Which crystal to pick among crystals of space group I-4 for a target minimum direct gap

We looked for a crystal among 10 crystals of space group I-4 whose minimum direct gap is 3.0 eV, within 0.1 eV, calculating one candidate at a time using HSE06 in VASP. Structures were relaxed with r2SCAN first, and the properties were then calculated on those fixed structures with a different method. Below are the candidates with their mean atomic mass, a property known in advance.

<table>
<tr><th>candidate</th><th>mean atomic mass (u)</th></tr>
<tr><td>Al4GaAs5</td><td>55</td></tr>
<tr><td>InCuGeSe4</td><td>81</td></tr>
<tr><td>Zr2HfTiO8</td><td>45</td></tr>
<tr><td>ScAlIn2N4</td><td>45</td></tr>
<tr><td>AlIn2BN4</td><td>40</td></tr>
<tr><td>TiAlAgTe4</td><td>99</td></tr>
<tr><td>AlAsS4</td><td>38</td></tr>
<tr><td>HfCuAgHgS4</td><td>85</td></tr>
<tr><td>AlPO4</td><td>20</td></tr>
<tr><td>MgCu2SnS4</td><td>50</td></tr>
</table>

Within crystals of space group I-4, the mean atomic mass and the minimum direct gap have mostly moved in opposite directions in earlier results: a higher mean atomic mass, a smaller minimum direct gap. That helps decide where to look.

A first calculation for HfCuAgHgS4 yields a minimum direct gap of 1.9 eV. Below the target, so the search turns to a lower mean atomic mass. For InCuGeSe4, with a mean atomic mass of 81 u, the result is 1.7 eV. Here InCuGeSe4 moved the result away from the target, against expectation from the rule of thumb. The mean atomic mass alone does not settle it, and we go on. Since the value is too low, the next candidate should have a lower mean atomic mass. That is Al4GaAs5, at 55 u, and it yields 2.6 eV. Too low, so we looked for a lower mean atomic mass. The choice is MgCu2SnS4, whose mean atomic mass is 50 u, and the result is 1.5 eV. Contrary to the rule of thumb, MgCu2SnS4 took the value further from the target. The mean atomic mass is evidently not the only factor, so the search carries on. Since the value is too low, the next candidate should have a lower mean atomic mass. That is AlAsS4, at 38 u, and it yields 3.1 eV. So this is the crystal we were after, and no further candidates need checking.